The question addressed here is what pressure gives Ca2Ni6P5 (I4/mmm) a lattice parameter a of 3.798 Å, to within 0.003 Å. Each step is a calculation with r2SCAN, carried out in VASP. The available settings are limited to 0, 2, 4 and 6 GPa.

The first run, at 0 GPa, gives 3.849 Å. The current value is too high, and pressure usually shortens the lattice parameters. The search therefore continued with 4 GPa, which produced 3.813 Å.

The last two runs, joined by a straight line, point to about 5.7 GPa. Taking the nearest available setting, 6 GPa, gives 3.797 Å. The result falls within the tolerance, which completes the search.